Here, PBE+D3(BJ) calculations in VASP 6.6.1 locate the shear strain between [001] and [100] that gives VW3S8 (Pmm2) a mean nearest-neighbour distance of 2.3707 Å to within 0.0005 Å. Only the settings 0, +1.2, +2.4 and +3.6 % are available for this search.

The search begins at 0 %, which yields 2.3806 Å. The first result, from a setting at the end of the range, lies above the target. The remaining settings all lie on one side, and the search picks +1.2 % from them. This run returns 2.3772 Å. The last two runs, joined by a straight line, point to about +3.5 %. The search takes +3.6 %, the nearest available, and obtains 2.3705 Å. This meets the target of 2.3707 Å within the tolerance, so no further run follows.